**The strain along [0001] under uniaxial stress that gives AlCuO2 (P6_3/mmc) a chosen volume per atom**

This entry finds the strain along [0001] under uniaxial stress at which the volume per atom of AlCuO2 (P6_3/mmc) reaches 9.949 Å³, within 0.009 Å³. Calculations with PBEsol in GPAW supply each value. Only the settings -4.5, -3, -1.5 and 0 % are available for this search.

The first run, at 0 %, gives 10.023 Å³. The current value is too high. It is known that stretching a crystal usually gives it more volume. This points the search to -1.5 %, and the run there gives 9.955 Å³. This lies within the tolerance, so the search stops here.